This section shows how the strain along [100] under uniaxial stress needed for a uniaxial stress of -0.42 GPa in InAgTeS (I2_12_12_1) can be found by calculation. We accept a deviation of 0.04 GPa and use PBEsol in VASP 6.6.1. Only the settings -2, -1, +1 and +2 % are available for the calculations.

We begin at -1 % and obtain -0.22 GPa. The current value is too high. From physics we expect the following: more stretching needs more tensile stress. Following this, we continue with -2 % and obtain -0.42 GPa. Since this value is close enough to the target of -0.42 GPa, the search is complete. It took two runs.